The question is at which strain along [1-100] under uniaxial stress the mean nearest-neighbour distance of ZnCdTeSe (P3m1) reaches 2.5322 Å, within 0.0010 Å. I answered it with Stillinger-Weber calculations in LAMMPS 22 Jul 2025. You can't pick an arbitrary value here. Runs are possible only at -4.5, -3, -1.5 and 0 %.

I started at −4.5 %, which gives 2.5264 Å. The value so far is too low. Since stretching a crystal usually moves its atoms apart, the next setting to try is −1.5 %, and that gives 2.5395 Å.

The linear estimate through the last two runs is about −3.2 %. Running the nearest setting, −3 %, gives 2.5326 Å. That meets the target within the tolerance, and the search ends here.

The table below lists every run from above in the order it was carried out.

```json
[
  {"strain (%)": -4.5, "mean nearest-neighbour distance (Å)": 2.5264},
  {"strain (%)": -1.5, "mean nearest-neighbour distance (Å)": 2.5395},
  {"strain (%)": -3, "mean nearest-neighbour distance (Å)": 2.5326}
]
```